The search asks which of 12 crystals of space group R3m that contain nitrogen has a bulk modulus of 270.63 GPa, within 7.00 GPa. The bulk modulus is calculated with SevenNet-0 in SevenNet, one candidate at a time.

Earlier calculations supply the formation energy of the candidates, and the table below gathers these values.

```
candidate   formation energy (eV/atom)
Ga5SbP2N2                        −0.09
TiMoN                            −0.98
HfTi2Nb2N5                       −1.45
ZrVCN                            −0.97
Ge2SnN4                           0.09
ZnSiN2                           −0.54
YSc3InN5                         −1.45
Al5SbP2N2                        −0.49
Sc3GaInN5                        −1.11
GaIn6N7                           0.00
ZrHf2CN                          −1.14
HfTi3NbN5                        −1.62
```

Among crystals of space group R3m that contain nitrogen, earlier results indicate that a higher formation energy mostly goes with a lower bulk modulus, so the search was steered by the formation energy of each candidate.

The first candidate is ZrVCN, which gives 238.95 GPa.

The value falls short, so ZrHf2CN is calculated next, as its formation energy of −1.14 eV/atom is lower. This gives 178.98 GPa.

Contrary to the rule of thumb, ZrHf2CN took the value further from the target. The formation energy evidently does not decide the outcome by itself, and the search goes on. To bring the value up, the search turns to HfTi3NbN5, which has a lower formation energy of −1.62 eV/atom. Its result is 263.65 GPa.

With this the search ended, since this crystal meets the target of 270.63 GPa, after three runs in total.